At which pressure does the lattice parameter a of Y2C (R-3m) reach 3.5364 Å, within 0.0040 Å? We answer this with PET-OMAD-S calculations in UPET. Runs are restricted to 0, 1.5, 3, 4.5 and 6 GPa, and no other settings can be requested.

A first run at 0 GPa yields 3.5593 Å.

So far the result is too high. It is known that pressure usually shortens the lattice parameters, so 3 GPa is the next setting to try. It gives 3.5112 Å.

A straight line through the two latest runs hits the target near 1.4 GPa, so the next run is at 1.5 GPa. It gives 3.5347 Å.

The result lies within the tolerance, and the search ends after three runs.